The aim was to find which of 9 crystals that contain indium has a maximum zone-centre phonon frequency without LO shift of 727.51 cm⁻¹ to within 20.00 cm⁻¹. Candidates were calculated one after another with the unnamed plane-wave code at the PBEsol level.

Values of the bulk modulus are available from earlier calculations for all candidates and are collected in the following table.

| candidate | structure | bulk modulus (GPa) |
|---|---|---|
| In3Cu2 | C2/m | 70.17 |
| YSc2In2N5 | R3m | 188.78 |
| AlInSbN | R3m | 70.74 |
| Al3GaIn2P6 | P3m1 | 78.44 |
| Ga3In2Sb5 | R3m | 47.13 |
| AlGaInAs3 | P6_3mc | 64.47 |
| GaInCu2O4 | P-3m1 | 146.18 |
| In5AsP3N | Imm2 | 72.52 |
| InB2SbP2 | P3m1 | 90.30 |

For crystals that contain indium, earlier results indicate that the maximum zone-centre phonon frequency without LO shift is mostly higher when the bulk modulus is higher. This relation was applied in selecting the candidates.

1. The first candidate was Al3GaIn2P6, for which a maximum zone-centre phonon frequency without LO shift of 450.83 cm⁻¹ was obtained.
2. The value being below the target, the next candidate was GaInCu2O4, which has a higher bulk modulus (146.18 GPa). It gave 722.80 cm⁻¹.

With this value, the crystal sought was found, and no further candidates were examined.